Among 14 crystals of three elements, the aim was to find one with a formation energy of −1.88 eV/atom within 0.10 eV/atom. The formation energy was calculated for one candidate at a time with MACE-MPA-0+D3(BJ) in MACE 0.3.16. Earlier calculations had given the volume per atom of every candidate. These values are collected in the following table.

```
candidate                  volume per atom (Å³)
ZrSn2S6 (P-3m1)                          21.945
NbAgS3 (R3c)                             19.742
NaSbO3 (Cmcm)                            11.543
Hf3TiSe8 (P-4m2)                         22.334
Zr3HfSe8 (C2/c)                          23.093
CuInS2 (R-3m)                            22.416
ZnSnO3 (Amm2)                            16.871
LiHO (P4/nmm)                             8.872
CaMgO2 (R-3m)                            11.460
GeCO4 (C2)                               14.326
Ga2SbAs (Pmc2_1)                         25.702
ZnGe3O7 (C2)                             11.361
LaGaO3 (cubic perovskite)                11.752
TaBO4 (I4_1/amd)                          8.907
```

Earlier results for crystals of three elements had shown a tendency for those with a larger volume per atom to have a higher formation energy as well, and the search made use of this. The first candidate was CuInS2, for which the formation energy came out as −0.42 eV/atom. The next candidate, GeCO4, was chosen for its smaller volume per atom of 14.326 Å³, because the previous value was too high. It gave −1.49 eV/atom. According to a linear estimate, the target corresponded to a volume per atom of about 11.377 Å³. The next candidate was ZnGe3O7 (11.361 Å³), which gave −1.78 eV/atom. This matched the target of −1.88 eV/atom within the tolerance, so this crystal was the one being looked for.